Here's a search for the pressure at which TiH2 (fluorite) has a volume per atom of 7.13 Å³ (tolerance 0.01 Å³). All runs are PBE, done in Quantum ESPRESSO. Only 0, 1.5, 3 and 4.5 GPa are available as settings for the runs, so intermediate values can't be checked directly.

Starting at 0 GPa, the result is 7.21 Å³. As the value is too high and pressure lowers the volume per atom, the search shifts to 3 GPa. That run gave 7.06 Å³.

From the last two runs, a linear estimate gives about 1.6 GPa. The next run is at 1.5 GPa, the closest setting available, and it gives 7.13 Å³. That's within the tolerance, so the search is done.